Which of these 9 crystals that contain carbon has a density of 7.722 g/cm³, within 0.100 g/cm³? The density is calculated with PBEsol in Quantum ESPRESSO 7.5, one candidate at a time.

The candidates and their known values of mean atomic mass are listed below.

| candidate | structure | mean atomic mass (u) |
|---|---|---|
| Zr2Nb2CN3 | R-3m | 52.8 |
| Ti3NbC4 | Pm-3m | 35.6 |
| TaSi2C3 | P3m1 | 45.5 |
| GeSn5C4 | R3m | 71.4 |
| Au4C3 | R-3m | 117.7 |
| Ti4AlSnC2 | P-6m2 | 45.1 |
| Nb4VC2N3 | P-6m2 | 48.9 |
| Ti2Fe4SnC | P4/mmm | 56.2 |
| Mn3In2Ru3C2 | P-4m2 | 72.2 |

Among crystals that contain carbon, a higher mean atomic mass has mostly gone with a higher density in earlier results, and the search uses that as a guide.

Starting with Ti2Fe4SnC, we get 8.157 g/cm³. Since that is too high, we pick Zr2Nb2CN3, whose mean atomic mass is lower at 52.8 u. Its result is 7.732 g/cm³. This is the crystal the search was after, found after two runs.